## Search among crystals of space group Cmcm for a given density

Which of 11 crystals of space group Cmcm has a density of 13.43 g/cm³, within 0.40 g/cm³? Candidates are calculated one after another with EAM, run in LAMMPS 22 Jul 2025.

For guidance, the already known mean atomic mass of every candidate is tabulated below.

```
candidate	mean atomic mass (u)
FeNi6Pt	75.4
Au2Pd	166.8
NiCu2	61.9
AuPd2	136.6
Fe2CoCu	58.5
FeCo2	57.9
FePd6Pt	111.2
Au2Pt	196.3
Cu3Ag3Pt	101.3
Ti2Pd3	83.0
MgAl2	26.1
```

Among crystals of space group Cmcm, a higher mean atomic mass has mostly gone with a higher density in earlier results. The choice is guided by this. A first calculation, for Fe2CoCu, gives 8.31 g/cm³. The value lies below the target. A higher mean atomic mass is therefore sought, and FePd6Pt, at 111.2 u, gives 12.92 g/cm³. The result is too low, so a crystal with a higher mean atomic mass is taken next: AuPd2, with 136.6 u. It gives 14.67 g/cm³. The search is closed with no result. The results and the guiding rule place the mean atomic mass of the wanted crystal between 111.2 u and 136.6 u. None of the candidates not yet tried has a mean atomic mass in that range. The closest was FePd6Pt, with 12.92 g/cm³.